**Target maximum atomic spin moment for Fe4Co (I4/m): a search over the share of Fe replaced by Al**

The aim here is to find the share of Fe replaced by Al that gives Fe4Co (I4/m) a maximum atomic spin moment of 2.305 μB within 0.030 μB. All calculations were done with PBE in the unnamed code. Only 0, 25, 50 and 75 % can be used as settings.

Starting at 50 %, I obtain 2.240 μB. The value is too low. Since one run alone does not indicate the direction, I tried 25 % next and obtained 2.308 μB. This is within the tolerance of the target, so I stopped the search here. An interpolation between the runs places exactly 2.305 μB at about 26.1 %.